At which share of Si replaced by Hf would the formation energy of Si3GeO8 (C2/m) come to -2.52 eV/atom, within 0.03 eV/atom? We answered this with PBEsol runs in Quantum ESPRESSO. The search was limited to the settings for which runs were possible, namely 0, 33.3, 66.7 and 100 %.

Starting at 33.3 %, we obtained -2.63 eV/atom. The value was below the target, and the direction was not yet known, so we tried 0 % next. This gave -2.52 eV/atom. That result lay close enough to the target of -2.52 eV/atom, so no further runs were made.